### Finding the pressure at which Ga2Ge2Te5 (P-3m1) reaches a target density

Goal: find the pressure that gives Ga2Ge2Te5 (P-3m1) a density of 6.132 g/cm³, to within 0.020 g/cm³. Method: rVV10 in the unnamed code. Runs are possible only at 0, 1, 2 and 3 GPa.

At 0 GPa, the first run gives 5.961 g/cm³. So far the value is too low. Physics helps here: pressure raises the density. The next run therefore uses 1 GPa and gives 6.120 g/cm³. This is within the tolerance. The search ends after two runs.